This section reports on a search among 13 crystals that contain nickel for one with a maximum zone-centre phonon frequency without LO shift of 203 cm⁻¹, with a tolerance of 5 cm⁻¹. Each candidate is calculated in turn with r2SCAN in VASP 6.6.1.

The candidates and their mean nearest-neighbour distances, as known from earlier calculations, are summarised below.

```
candidate              mean nearest-neighbour distance (Å)
YNiBi (half-Heusler)                                 2.796
NiSe (P4_2/mmc)                                      2.313
TiNiSi (half-Heusler)                                2.400
Mg2Ni (antifluorite)                                 2.633
Ni3Sb (Cu3Au type)                                   2.612
CoNi (P4/mmm)                                        2.429
FeNi (P4/mmm)                                        2.507
NiRuGe2 (P4/mmm)                                     2.559
ScNiSb (half-Heusler)                                2.635
GaNi3 (Cu3Au type)                                   2.503
In2Ni (antifluorite)                                 2.671
Hf2Ni (I4/mcm)                                       2.678
NiCu2 (fluorite)                                     2.343
```

For crystals that contain nickel, a larger mean nearest-neighbour distance has mostly been accompanied by a lower maximum zone-centre phonon frequency without LO shift in earlier results. This relation is used to direct the search.

The search started from Mg2Ni, for which the calculated maximum zone-centre phonon frequency without LO shift is 276 cm⁻¹. As the value is too high, the search moved to a larger mean nearest-neighbour distance, taking YNiBi (2.796 Å). The outcome was 181 cm⁻¹. As the value is too low, the search moved to a smaller mean nearest-neighbour distance, taking Hf2Ni (2.678 Å). The outcome was 214 cm⁻¹. The search has concluded without a match. On the basis of the results so far and the rule that guided the search, the wanted crystal should have a mean nearest-neighbour distance between 2.678 Å and 2.796 Å, but none of the untried candidates falls in that interval. The closest result was that of Hf2Ni, at 214 cm⁻¹.